**Finding the pressure that gives YScGaN3 (Imm2) a chosen lattice parameter a**

Which pressure gives YScGaN3 (Imm2) a lattice parameter a of 3.1892 Å? We accept any result within 0.0020 Å. To find out, we run PBEsol calculations in VASP 6.6.1. Only the following settings can be chosen for a run: 0, 2.5, 5, 7.5 and 10 GPa.

The first run is at 2.5 GPa. It gives 3.1838 Å. The current value is too low. Here the physics helps, since pressure usually shortens the lattice parameters. The next setting is therefore 0 GPa. It gives 3.1962 Å. Between 0 GPa and 2.5 GPa there are no more settings to try. The target of 3.1892 Å sits between their two results. Both results fall outside the tolerance. We report 2.5 GPa as the closest, with 3.1838 Å. A straight line through both results meets the target near 1.4 GPa.